The target is a band gap of 1.965 eV for KNbO3 (R3m), with a tolerance of 0.010 eV, and the setting to be varied is the pressure. The calculations are done with optB88-vdW in CP2K 2026.2. For this question, the available settings are 0, 2, 4 and 6 GPa. Runs at any setting in between cannot be made.

The initial run is made at 0 GPa and gives 2.192 eV. With the first run at an extreme setting and its value too high, all remaining choices lay on one side. Of these, 2 GPa was taken next. Its result was 2.103 eV. The last two runs define a straight line that crosses the target at about 5.1 GPa. Of the available settings, 6 GPa is closest, and it yields 1.965 eV. With this result the target of 1.965 eV is met within the tolerance, and the search ends.